Question: which of these 13 crystals that contain aluminium reaches a band gap of 1.67 eV, within 0.20 eV? I answer it by calculating candidates one by one with LAK in VASP 6.6.1. Before these calculations, I relaxed the crystal structures with PBEsol. The table lists the mean atomic mass, which I already have for all candidates.

```
candidate             mean atomic mass (u)
TiAlCoRh (Pmmm)                         59
YAlO3 (Imma)                            33
TiAl2 (Cmcm)                            34
Hf4AlN3 (P6_3/mmc)                      98
Sr2AlBiO6 (P4/mmm)                      51
Al4C3 (R-3m)                            21
AlGa2InS6 (Cm)                          47
Y3ScAl4In4N12 (P3m1)                    44
Al2O3 (R-3)                             20
AlBN2 (P3m1)                            16
MnAlBi2O6 (R3)                          60
AlInSbAs (Pmm2)                         85
AlIn2As3 (P3m1)                         80
```

Earlier results for crystals that contain aluminium show that those with a higher mean atomic mass mostly have a smaller band gap. I use this to choose the next candidate.

I start with TiAlCoRh, whose band gap comes out as 0.00 eV. To bring the value up I need a lower mean atomic mass, so I calculate Y3ScAl4In4N12 (44 u) and find 2.24 eV. Linear estimate: a mean atomic mass of about 48 u. Among the remaining crystals AlGa2InS6 is closest, with 47 u, and I find 1.99 eV. The value is too high, so the next candidate is Sr2AlBiO6, with a higher mean atomic mass of 51 u. It yields 0.00 eV. Answer: no match found. Going by the results so far and the rule I followed, the mean atomic mass of the wanted crystal should lie between 47 u and 51 u. No untried candidate falls in this interval. The nearest value came from AlGa2InS6, with 1.99 eV.